### Locating a required maximum zone-centre phonon frequency without LO shift among crystals of two elements

Problem: 8 crystals of two elements are candidates for a maximum zone-centre phonon frequency without LO shift of 279.32 cm⁻¹, within 6.00 cm⁻¹. We calculate them one by one with PET-OMat-S in UPET 0.3.1. Each candidate's mean atomic mass is available from the start:

\begin{tabular}{lrr}
\hline
candidate & structure & mean atomic mass (u) \\
\hline
TaW6 & R-3 & 183 \\
CoNi & CsCl type & 59 \\
Pd3P & I-4 & 88 \\
NaHg2 & P6/mmm & 141 \\
Mg3S2 & R32 & 27 \\
Ti3Sn & Cu3Au type & 66 \\
Ag3Ru & Cmmm & 106 \\
In2Pt & antifluorite & 142 \\
\hline
\end{tabular}

Earlier results for crystals of two elements show that a higher mean atomic mass mostly goes with a lower maximum zone-centre phonon frequency without LO shift. This guides the choice.

The search begins with Ag3Ru, giving 182.59 cm⁻¹.

This is too low, so a crystal with a lower mean atomic mass comes next: Mg3S2, with a mean atomic mass of 27 u. It gives 282.55 cm⁻¹.

The search ends here: this crystal is the one sought, after two runs.